Screening crystals that contain indium by minimum direct gap

Using VASP with r2SCAN, the minimum direct gap is calculated for one candidate at a time, to find which of 14 crystals that contain indium has a value of 1.910 eV, within 0.200 eV.

Earlier calculations give the volume per atom for every candidate, as shown in the following table.

```
candidate             volume per atom (Å³)
Ga4InSb5 (I-4m2)                      30.1
Al5InP6 (Cm)                          21.3
AlIn4N5 (I4/mmm)                      11.9
Na2InH4BrO4 (P4/nmm)                  13.5
YSc2InO6 (R3)                         12.6
TaInSn2O6 (Fm-3m)                     13.7
GaInAg2S4 (I-4)                       23.0
LiInSe2 (I-42d)                       26.3
YScIn2N4 (P3m1)                       15.8
AlGa4InAs6 (P3m1)                     23.7
AlIn2AsN4 (Pm)                        14.1
InAlN2 (Pca2_1)                       12.7
Al7InN8 (Cmmm)                         8.8
AlInSbAs (P-4m2)                      28.8
```

For crystals that contain indium, previous calculations suggest that a larger volume per atom usually goes together with a smaller value of the minimum direct gap. The search made use of this trend.

1. YSc2InO6 is calculated first, with a result of 4.311 eV.
2. The value is too high. The next choice is therefore AlGa4InAs6, which has a larger volume per atom of 23.7 Å³, and its result is 0.538 eV.
3. The last two results give a straight line. The target lies at a volume per atom of about 19.7 Å³. Of the candidates left, Al5InP6 is closest (21.3 Å³). It gives 1.876 eV.

This result is close enough to the target of 1.910 eV, so the search ends with this crystal after three runs.